**Screening crystals that contain tin by minimum direct gap**

Target: a minimum direct gap of 1.02 eV, within 0.10 eV. Candidates: 16 crystals that contain tin. Method: G0W0@PBE in VASP 6.6.1, one candidate per run. Structures come from a prior relaxation with r2SCAN. The table lists the known mean atomic mass of each candidate.

<table>
<tr><th>candidate</th><th>structure</th><th>mean atomic mass (u)</th></tr>
<tr><td>YTaNi2Sn2</td><td>R3m</td><td>104</td></tr>
<tr><td>YNbNi2Sn2</td><td>R3m</td><td>89</td></tr>
<tr><td>Nb2SnO6</td><td>P-3m1</td><td>45</td></tr>
<tr><td>SnSiO4</td><td>Pmmm</td><td>35</td></tr>
<tr><td>CdGe2SnO7</td><td>C2</td><td>44</td></tr>
<tr><td>Si4Ge3Sn</td><td>Pmm2</td><td>56</td></tr>
<tr><td>MgSnO3</td><td>P4mm</td><td>38</td></tr>
<tr><td>Ti2SnPbO6</td><td>P4/mmm</td><td>52</td></tr>
<tr><td>HfSnO4</td><td>P-4m2</td><td>60</td></tr>
<tr><td>HfSnO4</td><td>Cmmm</td><td>60</td></tr>
<tr><td>CsSnBr3</td><td>cubic perovskite</td><td>98</td></tr>
<tr><td>MgCdGeSnO6</td><td>R3</td><td>42</td></tr>
<tr><td>CsSnIBr2</td><td>P4/mmm</td><td>108</td></tr>
<tr><td>YVNi2Sn2</td><td>R3m</td><td>82</td></tr>
<tr><td>Ti2GeSnO8</td><td>P3</td><td>35</td></tr>
<tr><td>Si4Ge5Sn</td><td>I-4</td><td>59</td></tr>
</table>

In earlier results for crystals that contain tin, those with a higher mean atomic mass mostly have a smaller minimum direct gap. The choice of candidate follows this trend. The search starts with SnSiO4, which gives 3.82 eV. Since the result lies above the target, YVNi2Sn2 comes next, with a higher mean atomic mass of 82 u. Its value is 1.03 eV. This crystal fits the target, and no further candidates are needed.